A search was made for the biaxial strain in the (001) plane at which the minimum direct gap of WO3 (ReO3 type) equals 2.156 eV to within 0.007 eV, using G0W0@PBE as implemented in ABINIT 10.8.3. The atomic positions and cell shapes had been optimized beforehand with PBEsol. Only the settings -1, -0.5, 0, +0.5 and +1 % can be examined, as the runs are restricted to these values.

A first run at -0.5 % produces 2.243 eV.

This is too high, and a single run does not show in which direction to move, so a second calculation is made at +0.5 %. It gives 2.172 eV.

The previous step fell short of the target, so the setting was taken further, to +1 %, where the value is 2.137 eV.

No available setting meets the target of 2.156 eV within the tolerance. It falls between the results of the adjacent settings +0.5 % and +1 %, of which +0.5 % comes closest with 2.172 eV. Linear interpolation between them places the target at roughly +0.73 %.